Calculations with LAK in VASP 6.6.1 were used to find the strain along [010] under uniaxial stress at which the minimum direct gap of Al4GaP5 (Imm2) is 2.411 eV, within 0.004 eV. All calculations use structures relaxed previously with r2SCAN. Only -1, -0.5, 0, +0.5 and +1 % can be run, and nothing in between.

Starting at +0.5 % gives 2.366 eV. Too low. With a single point the direction is unknown, so a second run at 0 %: 2.392 eV.

From a linear estimate the target lies at about -0.37 %, so next is -0.5 %, the closest available. It gives 2.411 eV. That is close enough to 2.411 eV to be within the tolerance, so no further runs are needed.